Matching a desired substitution energy within point defects in crystals that contain rhodium

Using UPET at the PET-MAD-S 1.6 level, we calculate the substitution energy of 10 point defects in crystals that contain rhodium one at a time until a value of -0.59 eV, within 0.05 eV, is found. Previously computed values of the distance to the site's neighbours are collected for all candidates in the following table.

| candidate | crystal structure | defect | mean distance to neighbours (Å) |
|---|---|---|---|
| RhO2 | P4_2/mnm | In-doped, cell of 24 atoms | 2.0782 |
| LaRhGe3 | I4mm | Sn-doped, cell of 25 atoms | 2.6885 |
| Rh2Ru5 | C2/m | Ir-doped, cell of 35 atoms | 2.6895 |
| RhIr3O8 | Cmmm | In-doped, cell of 24 atoms | 2.0916 |
| CuRh2Se4 | spinel | As-doped, cell of 28 atoms | 2.4355 |
| Al4CuRh | I422 | Zn-doped, cell of 24 atoms | 2.9827 |
| Al5Rh4Ir | P4/m | Hg-doped, cell of 30 atoms | 2.6935 |
| RhGe | P2_13 | Sb-doped, cell of 32 atoms | 2.9216 |
| Rh | fcc | Zn-doped, cell of 27 atoms | 2.6858 |
| Li2Ga4PtRh | R-3m | Sn-doped, +2% biaxial strain in the (0001) plane, cell of 32 atoms | 2.9101 |

Among point defects in crystals that contain rhodium, previous calculations show that a larger distance to the site's neighbours generally accompanies a higher substitution energy. The selection is informed by this correlation.

1. The search starts with Hg-doped Al5Rh4Ir, yielding 2.91 eV.
2. As this exceeds the target, a crystal with a smaller distance to the site's neighbours is chosen next: In-doped RhO2, with 2.0782 Å, which gives -0.64 eV.

Agreement with -0.59 eV is achieved within the tolerance, identifying this crystal as the one sought.